### Setting the volume per atom of PbSe (rock salt) through the choice of strain along [001] under uniaxial stress

Which strain along [001] under uniaxial stress gives PbSe (rock salt) a volume per atom of 29.140 Å³, within 0.030 Å³? Runs with PET-MAD-S 1.6 in UPET settle it. You can run the calculation at -3, -2, -1 and 0 %, but at no other setting.

The run at -3 % comes first and returns 28.923 Å³. The value so far is too low. Since stretching a crystal usually gives it more volume, the next setting is -1 %, which gives 29.372 Å³. A straight line through the last two runs reaches the target near -2.0 %. The nearest available setting is -2 %, which gives 29.148 Å³. That meets the target 29.140 Å³ within the tolerance. Search complete after three runs.